The question here is at which pressure the band gap of SiS2 (I-42d) reaches 2.388 eV, within 0.040 eV. We answer it with PBEsol calculations in GPAW. Before these calculations, all structures were relaxed with HSE06. Only a fixed set of settings is available for runs, namely 0, 1.5, 3 and 6 GPa.

The first run, at 0 GPa, gives 3.292 eV. The first run already used the setting at one end of the range, and the result came out too high. That leaves only the settings on one side, so the next run uses 3 GPa, which gives 2.856 eV. A linear estimate from the last two runs gives about 6.2 GPa. The nearest setting we can use is 6 GPa, and it gives 2.404 eV. This falls inside the tolerance, so the search is finished.